Finding the strain along [111] under uniaxial stress that gives BeS (zinc blende) a set isotopically pure lattice thermal conductivity at 300 K

At which strain along [111] under uniaxial stress does the isotopically pure lattice thermal conductivity at 300 K of BeS (zinc blende) come to 153.86 W/(m K), within 2.00 W/(m K)? We find out with PET-MAD-S 1.6 in UPET 0.3.1. We restrict the search to the settings we can compute, which are 0, +0.8, +1.6 and +2.4 %.

Run one uses +0.8 % and yields 163.63 W/(m K). This is above the target. We do not yet know the direction, so a second run at 0 % follows. It yields 175.34 W/(m K). A straight line through the last two runs reaches the target at about +1.47 %. The nearest available setting is +1.6 %. It gives 155.25 W/(m K). This meets the target of 153.86 W/(m K). The search ends.